Which strain along [001] under uniaxial stress gives NaLiCo2O4 (Pmm2) a volume per atom of 9.424 Å³, within 0.009 Å³? To find out, we ran PET-OMAD-S calculations in UPET at several settings. The available settings for this search are -2.4, -1.6, -0.8 and 0 %, so the answer has to be taken from these alone.

The initial setting is 0 %, and it gives 9.495 Å³. With the value too high, the choice of the next setting follows from the fact that stretching a crystal usually gives it more volume. Accordingly, −1.6 % is tried next, and it yields 9.401 Å³. Since the results at −1.6 % and 0 % bracket the target, we try −0.8 %, which lies in between, and obtain 9.448 Å³. Between −1.6 % and −0.8 % the result passes the target of 9.424 Å³, but neither of these neighbouring settings lands within the tolerance. The best available result is 9.401 Å³, from −1.6 %. Linear interpolation places the target at roughly −1.21 %.